The aim is to locate the strain along [1-100] under uniaxial stress for which Tc (hcp) has a density of 11.63 g/cm³, accurate to 0.01 g/cm³, and VASP calculations at the PBEsol level serve this purpose. Because runs can be performed only at -1.2, 0, +1.2 and +2.4 %, the discussion that follows is confined to these settings.

At +1.2 %, the initial calculation yields 11.58 g/cm³.

The result so far was too low, and since stretching a crystal usually lowers its density, the next run used 0 %, which gave 11.63 g/cm³. This lies within the tolerance, and the search ended there.